Pressure required for a given shear modulus of VB2 (P6/mmm)

For VB2 (P6/mmm), the pressure is varied until the shear modulus equals 268 GPa within 2 GPa. Each run uses PBEsol in VASP. The settings at which a run can be performed are 0, 5, 10 and 15 GPa, and no intermediate values are available.

At 0 GPa, the first calculation yields 256 GPa. The first run used the outermost setting and gave a value that is too low. Only settings on one side remain, so the next run uses 5 GPa. It gives 267 GPa. The result matches 268 GPa within the tolerance. The search ends here.